## Among crystals that contain aluminium, a crystal with a given formation energy

Which of 10 crystals that contain aluminium has a formation energy of -0.384 eV/atom, within 0.040 eV/atom? The formation energy is calculated with PET-OMAD-S in UPET for one candidate at a time.

The mean nearest-neighbour distance of each candidate is known from earlier calculations and is listed below.

\begin{tabular}{lrr}
\hline
candidate & structure & mean nearest-neighbour distance (Å) \\
\hline
Y2AlGaN4 & P2/m & 2.2045 \\
Al3Ga2InAs4P2 & P1 & 2.4179 \\
AlGa2In2P5 & I-4m2 & 2.4199 \\
AlGa6Sb2As5 & Cm & 2.4782 \\
AlIn2Sb2P & Imm2 & 2.6221 \\
AlGa2InSb3As & Cm & 2.5932 \\
ScAlN2 & P-3m1 & 2.1217 \\
Al2Ga3As4P & Cm & 2.4167 \\
Al8Bi2Sb3As3 & Fmm2 & 2.5537 \\
Sc2V2AlGaAs2 & Pm & 2.5519 \\
\hline
\end{tabular}

For crystals that contain aluminium, earlier results indicate that the formation energy is mostly higher where the mean nearest-neighbour distance is larger. The search uses this as a guide. First comes Al8Bi2Sb3As3, with a formation energy of -0.146 eV/atom. With the result above the target, AlGa2In2P5 is chosen for its smaller mean nearest-neighbour distance of 2.4199 Å. It gives -0.335 eV/atom. By a linear estimate from the last two results, the target corresponds to a mean nearest-neighbour distance of about 2.3852 Å. The closest remaining candidate, Al2Ga3As4P at 2.4167 Å, gives -0.374 eV/atom. Since this is within the tolerance of the target value, this crystal is the one that was looked for, found after three runs.